Identifying which of the crystals that contain yttrium meets a set bulk modulus

Calculations with PBE in the unnamed code were run on one candidate at a time to find which of 10 crystals that contain yttrium had a bulk modulus of 42.0 GPa, within 6.0 GPa.

Values of formation energy for each candidate, taken from earlier calculations, were as follows.

| candidate | structure | formation energy (eV/atom) |
|---|---|---|
| YInB2N4 | Cm | −0.40 |
| YSc2N3 | P-3m1 | −1.78 |
| YGaInN3 | Cc | −0.58 |
| YGaIn2O6 | R3 | −2.06 |
| Y5Si3Ge | P6_3/mcm | −0.69 |
| LiY6Al | P-6m2 | 0.00 |
| Y2Al2GaInN6 | P1 | −0.96 |
| Y3ZnTlP4 | P-43m | −0.83 |
| YSc4N5 | C2/m | −1.82 |
| YGaO3 | R3c | −2.64 |

Candidates were picked using a trend seen in earlier results for crystals that contain yttrium, where those with a higher formation energy mostly showed a lower bulk modulus.

The first calculation, for YInB2N4, gave 83.9 GPa.

Being too high, the value called for a crystal with a higher formation energy. LiY6Al, at 0.00 eV/atom, was chosen and gave 39.8 GPa.

The tolerance was met with this crystal, and the search ended.